**Adjusting strain along [100] under uniaxial stress to reach a specified density in BiO2 (C2/c)**

At which strain along [100] under uniaxial stress does the density of BiO2 (C2/c) reach 9.451 g/cm³, within 0.006 g/cm³? Calculations with r2SCAN in the unnamed plane-wave code are used to find it. The available settings are -2.4, -1.6, -0.8 and 0 %, and runs at any other setting are not possible.

The first run, at 0 %, gives 9.336 g/cm³.

The search moves to -1.6 %, because the value is too low and stretching a crystal usually lowers its density. At -1.6 % the result is 9.412 g/cm³.

From the last two runs, a linear estimate gives roughly -2.42 %. The closest setting that can be used is -2.4 %. It yields 9.451 g/cm³.

This is within the tolerance, and the search ends after three runs.